The question is this. At what biaxial strain in the (001) plane does the mean nearest-neighbour distance of PtS (P4_2/mmc) reach 2.343 Å, within 0.001 Å? We answer it with SevenNet-0 calculations in SevenNet. Only a fixed set of settings is allowed: -2, -1, 0, +1 and +2 %.

Run one, at +2 %, returns 2.347 Å.

The result so far is too high. Physics gives a guide here: stretching a crystal usually moves its atoms apart. Following it, we choose 0 % and obtain 2.338 Å.

On a straight line through the last two results, the target lies at about +1.1 %. At +1 %, the nearest available setting, we get 2.342 Å.

That is close enough to 2.343 Å. The search stops after three runs.